We search among 11 films that contain oxygen for a crystal with an ionisation energy of 5.719 eV, within 0.070 eV. We calculate the ionisation energy for one candidate at a time with PBE+rVV10L in VASP. We relax all crystal structures with PBEsol before these calculations. Earlier calculations give the following values of band gap for the candidates.

| candidate | crystal structure | film | band gap (eV) |
|---|---|---|---|
| ZnO(10-10) | wurtzite | 5.6 Å | 1.3 |
| ZrGeO4(001) | I4_1/a | 5.3 Å | 3.6 |
| ScGa2InO6(10-10) | P-3m1 | 11.5 Å | 1.9 |
| CoSbO4(110) | Imma | 8.4 Å | 0.7 |
| MgGeO3(0001) | R-3 | 13.8 Å | 3.8 |
| ZrHfO4(010) | Pc | 15.1 Å | 3.5 |
| SiO2(001) | P4_32_12 | 5.3 Å | 3.2 |
| MgTiBi2O6(11-20) | R-3 | 11.3 Å | 2.0 |
| SrMg4PbC2O2(11-20) | – | 8 Å, Pb at the surface | 0.5 |
| Al2O3(001) | C2/m | 21.9 Å | 2.9 |
| Mg2ZnO3(10-10) | P-3m1 | 5.2 Å | 1.3 |

For films that contain oxygen, a larger band gap mostly goes with a higher ionisation energy in earlier results. We use this trend to choose the next candidate. We start with SrMg4PbC2O2(11-20) and obtain an ionisation energy of 3.930 eV. To bring the value up, we move to Al2O3(001), which has a larger band gap (2.9 eV). Its result is 6.590 eV. A linear estimate from the last two results places the target near a band gap of 2.1 eV. The nearest remaining candidate, MgTiBi2O6(11-20) with 2.0 eV, yields 5.687 eV. This makes it the crystal sought, and the search stops here.